Here the target is a lattice parameter b of 3.046 Å for AlGa3O6 (Cm), within 0.002 Å, and the quantity we vary is the pressure. Calculations are done with PBE in VASP. Keep in mind that calculations are available only at 0, 2, 4 and 8 GPa, so the answer has to be one of these settings.

Starting at 0 GPa, we find 3.056 Å. So far the result is too high. Recall that pressure usually shortens the lattice parameters. Following that, we try 2 GPa next and obtain 3.046 Å. That is close enough to the target of 3.046 Å, and the search ends after two runs.